Among 14 crystals that contain oxygen, I'm looking for one whose effective electron mass comes to 1.36 mₑ, within 0.10 mₑ. Method: vdW-DF-C09 in SIESTA 5.4.2, one candidate per run.

Here is the band gap for each candidate, taken from earlier calculations.

```
candidate                  band gap (eV)
Ti2GeO6 (C222)                     3.761
ScAlIn2O6 (R3)                     2.482
Mg2HfTiO6 (Fm-3m)                  1.249
SrTiSnPbO6 (P4/mmm)                1.809
Hf2SiGeO8 (C2/m)                   1.366
PtO2 (CdI2 type)                   1.216
ScAlO3 (R3c)                       4.727
ScTaO4 (Pc)                        3.064
GeSnO4 (I-4m2)                     0.645
LaGaO3 (cubic perovskite)          3.325
NaTi2BiO6 (P4/mmm)                 1.982
BaSrZrTiO6 (Pmm2)                  2.384
SrTiO3 (cubic perovskite)          1.838
Si3CO8 (C2/m)                      2.745
```

For crystals that contain oxygen, previous results show the effective electron mass is mostly larger where the band gap is larger. We use this to pick the next candidate.

The first run is for ScAlIn2O6: 0.29 mₑ. That's too low, so next is a crystal with a larger band gap: Ti2GeO6, at 3.761 eV. It gives 2.98 mₑ. A straight line through the last two results puts the target at a band gap of about 2.991 eV. Among the remaining candidates, ScTaO4 comes nearest, at 3.064 eV. It gives 1.34 mₑ. So this crystal is the one, and no further candidates need checking.